We search 13 sheets that contain tellurium for an electron affinity of 4.734 eV within 0.030 eV. The electron affinity of each candidate is calculated separately with LDA in CP2K. The structures were not relaxed with the method used here but with r2SCAN+D3(BJ).

Earlier calculations provide the band gap for every candidate. The following table collects these values.

| candidate | form | band gap (eV) |
|---|---|---|
| Bi3SbTe6 | single layer | 0.79 |
| CrSiTe3 | 2 layers | 0.51 |
| Mo5Te2Se8 | 2 layers | 1.14 |
| Bi2Sb2Te5Se | 2 layers | 0.43 |
| Bi2Te3 | 2 layers | 0.63 |
| MoTe4Br | 2 layers | 0.95 |
| BiSb5Te9 | single layer | 0.67 |
| Mo2TeS3 | 2 layers | 1.09 |
| In2Bi2Sb2Te9 | single layer | 0.38 |
| GaTe | 2 layers | 1.27 |
| Bi5SbTe9 | single layer | 0.77 |
| GeBiTe3 | 4 layers | 0.42 |
| Sb6Te7Se2 | single layer | 0.64 |

We rely on a trend found in earlier results for sheets that contain tellurium. A larger band gap there mostly comes with a smaller electron affinity. This trend informs which candidate to try.

The first calculation, for Mo2TeS3, gives 4.116 eV. This result is too low, so the next candidate should have a smaller band gap. It is Bi2Te3, with a band gap of 0.63 eV, and gives 4.720 eV. This crystal is the one that was sought. Its value matches the target of 4.734 eV within the tolerance.